The target is a mean nearest-neighbour distance of 2.254 Å for PaNa3F8 (I4/mmm), within 0.001 Å. I varied the strain along [001] under uniaxial stress and calculated each setting with r2SCAN+rVV10 in the unnamed plane-wave code. I can only run it at -1.2, 0, +1.2 and +2.4 %.

The first run, at 0 %, gives 2.248 Å. Right now the value is too low. Since stretching a crystal usually moves its atoms apart, I moved to +1.2 %. The value there is 2.251 Å. A straight line through the last two runs reaches the target at about +2.4 %. The nearest available setting is +2.4 %, which gives 2.254 Å. This is close enough to 2.254 Å. The search ends after three runs.